The density of TaW3Si8 (C2/m) should come to 9.42 g/cm³, within 0.01 g/cm³. The strain along [100] under uniaxial stress that achieves this is sought with PBE in GPAW 26.7.0. At 0, +1, +2 and +3 % a run is possible, and at no other setting.

At 0 %, the first result is 9.48 g/cm³. So far the result is too high, and stretching a crystal usually lowers its density. That points to +2 %, which gives 9.36 g/cm³.

By a linear estimate, the target lies near +1.0 %. The next run uses the nearest setting, +1 %, and returns 9.42 g/cm³. This lies within the tolerance. Done in three runs.

For reference, the runs in the order they were carried out:

```
strain (%)	density (g/cm³)
0	9.48
2	9.36
1	9.42
```